# Progress on adjusting pressure to bring the minimum direct gap of NaAuC2N2 (R-3) to a target value

At which pressure does NaAuC2N2 (R-3) reach a minimum direct gap of 1.058 eV, within 0.070 eV? We settle this with r2SCAN calculations done in VASP. The calculations can be done at 0, 2.5, 5, 7.5 and 10 GPa and at no other settings.

A first run at 0 GPa yields 1.754 eV.

The first run already used the setting at the end of the range, and its value came out too high. Only settings on one side remain, so the next run used 5 GPa, which gave 0.864 eV.

The target lies between the results at 0 GPa and 5 GPa, so the next run is at 2.5 GPa, between the two. It gives 1.225 eV.

The target of 1.058 eV lies between the results for 2.5 GPa and 5 GPa, which are neighbouring settings, but neither result falls within the tolerance. The closest is 2.5 GPa, at 1.225 eV. A straight line between the two results reaches the target at about 3.7 GPa.